The aim is to find, among 12 crystals that contain sulfur, one with an effective electron mass of 0.771 mₑ (tolerance 0.030 mₑ). Each candidate is calculated in turn with r2SCAN+D4 in VASP. Structures were not relaxed at this level but taken from a PBE+D3(BJ) relaxation. Earlier calculations give the following band gaps for the candidates:

| candidate | band gap (eV) |
|---|---|
| InBi3Se3S3 (R3m) | 0.742 |
| In6TeSe4S (Cm) | 0.779 |
| Al8Te3Se3S2 (P3m1) | 1.006 |
| InSb3Se3S3 (R3m) | 0.354 |
| Ga3InSe3S (P3m1) | 1.111 |
| Bi2Sb6Te6Se5S (Pm) | 0.511 |
| Bi2Sb6Te6SeS5 (Pm) | 0.659 |
| AlGaIn2Se2S2 (Pm) | 1.437 |
| AgSO3 (P2_1/m) | 1.639 |
| Bi2Te2S (R-3m) | 0.318 |
| Bi2Sb2Se5S (Pm) | 0.313 |
| Li2Be2CS (P4mm) | 1.929 |

The choice is guided by earlier results for crystals that contain sulfur, where a larger band gap mostly came with a larger effective electron mass. First candidate: Ga3InSe3S, with an effective electron mass of 0.147 mₑ. Too low, so next a crystal with a larger band gap: Li2Be2CS (1.929 eV), which gives 0.770 mₑ. That is close enough to 0.771 mₑ to be within the tolerance, so this crystal is the one sought.